The question is which strain along [001] under uniaxial stress gives MgZn2SnO4 (Cm) a band gap of 0.78 eV, within 0.01 eV. It was answered by calculations with LDA in CP2K 2026.2. Calculations are available only at the following settings: 0, +1.5, +3 and +4.5 %.

The first run, at 0 %, gives 0.91 eV. The first run sat at one end of the available settings and its value came out too high. That leaves only the settings on one side, so the next run uses +3 %, which gives 0.82 eV. From the last two runs, a linear estimate places the target at about +4.3 %. At +4.5 %, the closest available setting, the result is 0.78 eV. That is close enough to the target of 0.78 eV, and the search ends.